Search over biaxial strain in the (0001) plane for a target band gap in VBO3 (R-3c)

For VBO3 (R-3c), the goal is a band gap of 0.484 eV within 0.008 eV, and the biaxial strain in the (0001) plane that gives it is sought through SCAN calculations in VASP 6.6.1. Structures used here come from an earlier relaxation with PBE. The available settings were limited to -1, -0.5, 0, +0.5 and +1 %.

A first run is made at -0.5 % and gives 0.522 eV.

The result lies above the target. To find out which way to move, the next run is made at 0 %, which gives 0.566 eV.

Drawing a straight line through the last two results puts the target at about -0.93 %. Of the available settings, -1 % is nearest, and it gives 0.484 eV.

This meets the target of 0.484 eV: at -1 %, the value is 0.484 eV, after three runs.